This search varies the share of O replaced by Se for GeO2 (P3_121). The target is a lattice parameter a of 5.31 Å, give or take 0.01 Å. The calculations use HSE06 in the unnamed plane-wave code. Runs are possible only at 0, 2.08, 4.17 and 16.67 %.

First run: at 2.08 %, the value is 5.09 Å. This lies below the target. A second run at 4.17 % should show which way to go. It yields 5.10 Å. The last step went the right way but not far enough. The next run goes further, to 16.67 %. It gives 5.32 Å. The result lies within the tolerance. No further runs are needed.

The table below lists all runs in the order they were made.

| share replaced (%) | a (Å) |
|---|---|
| 2.08 | 5.09 |
| 4.17 | 5.10 |
| 16.67 | 5.32 |